Which isotropic strain brings the shortest interatomic distance of HfN (rock salt) to 2.171 Å, within 0.007 Å? The answer is sought with PBEsol in the unnamed plane-wave code. Calculations are available only at the following settings: -3.79, 0, +1.35 and +2.68 %.

A first calculation at 0 % yields 2.251 Å. So far the result is too high. It is known that stretching the lattice lengthens the bonds. The search therefore continues with -3.79 % and obtains 2.166 Å. Here the result meets the tolerance, and the search ends.